We want to know the pressure for which the elastic constant C11 of Pt3Sn (Cu3Au type) comes to 380.9 GPa within 4.0 GPa. Calculations with PBEsol, carried out in VASP, will tell us. For this task, the runs have been set up at 0, 3, 6, 9 and 12 GPa and at no other settings.

Our first run is at 0 GPa, and it comes out at 306.9 GPa. Run one took an extreme setting and fell short. Settings on one side are all that is left. Trying 6 GPa gives 345.5 GPa.

If we draw a straight line through the two most recent results, it meets the target near 11.5 GPa. We therefore run at 12 GPa, the closest setting we can use, and get 382.9 GPa. This lies within the tolerance of the target, so the search ends here.